## Biaxial strain in the (001) plane required for a target minimum direct gap in Al4N3F3 (C2)

The question considered is which biaxial strain in the (001) plane brings the minimum direct gap of Al4N3F3 (C2) to 4.12 eV, with a tolerance of 0.01 eV. It is answered by r2SCAN calculations in VASP 6.6.1. The search is restricted to the computed settings, namely -2, -1, 0, +1 and +2 %.

At 0 %, the initial calculation yields 3.99 eV. Being too low, the result calls for a second run. With no direction known from one run, -2 % is chosen, giving 4.12 eV. With this result the target of 4.12 eV is met within the tolerance, and the search ends.